# Screening of crystals that contain gallium for a target band gap

The question addressed was which of 15 crystals that contain gallium attains a band gap of 2.545 eV, within 0.100 eV. The band gap was calculated successively for single candidates, using PBEsol with Quantum ESPRESSO.

For all candidates, the mean atomic mass was known beforehand. The values are given below.

```
candidate            mean atomic mass (u)
AlGa4InAs6 (Cm)                        73
VGaNi2 (Heusler)                       60
Ga3As2P (I-4m2)                        65
ScGaN2 (Pmmn)                          36
Al2Ga3N5 (Imm2)                        33
AlGaAg2O4 (C2/m)                       47
MgZnGa4O8 (F-43m)                      35
Ga3PO7 (R3m)                           32
Ga4Pb (P4/nbm)                         97
Al4GaIn3N8 (Cm)                        40
GaSiPbH (P3m1)                         77
Al6GaSb7 (I-4m2)                       77
Ga3SbP4 (R3m)                          57
Y2GaInAs4 (P4/mmm)                     83
Ga4In2Sb4AsP (P3m1)                    92
```

Among crystals that contain gallium, a higher mean atomic mass has mostly been found together with a smaller band gap in earlier results. The choice of the next candidate is guided by this.

For ScGaN2, calculated first, the result was 1.435 eV. The value falls short of the target. Accordingly, Al2Ga3N5, whose mean atomic mass is lower at 33 u, was calculated next and yielded 2.545 eV. This crystal is therefore the one that was sought, and the search is ended.